# How strain along [0001] under uniaxial stress controls the uniaxial stress of PtMoS4 (P-3m1)

Calculations in GPAW with PBE+D3(BJ) are used here. They should find the strain along [0001] under uniaxial stress at which PtMoS4 (P-3m1) reaches a uniaxial stress of −1.3 GPa, within 0.1 GPa. We may pick from -2, -1, +1 and +2 %. No other setting can be run.

The first run, at +1 %, gives 0.5 GPa.

Here the result is too high. It is known that more stretching needs more tensile stress. Following this, we try −1 %. It yields −0.6 GPa.

By a straight line through the last two points, the target lies at about −2.3 %. The run at −2 %, the nearest setting, gives −1.3 GPa.

Close enough. The target of −1.3 GPa is reached, and the search ends after three runs.